# Target minimum optical phonon frequency of Al2PN (P3m1): search over pressure

At which pressure does the minimum optical phonon frequency of Al2PN (P3m1) reach 59 cm⁻¹, within 3 cm⁻¹? This is determined by calculations with PBE in GPAW. No settings other than 0, 5, 10, 15 and 20 GPa were considered in the calculations.

The first run, at 0 GPa, gives 81 cm⁻¹. The extreme setting used first gave too high a value. Consequently, only the settings on one side were left to be tried, and the run with 5 GPa followed, yielding 72 cm⁻¹. The target is estimated at about 12.2 GPa by a straight line through the two latest runs. The nearest setting that can be used is 10 GPa, and it gives 61 cm⁻¹. The deviation from the target is within the tolerance. The search was therefore closed.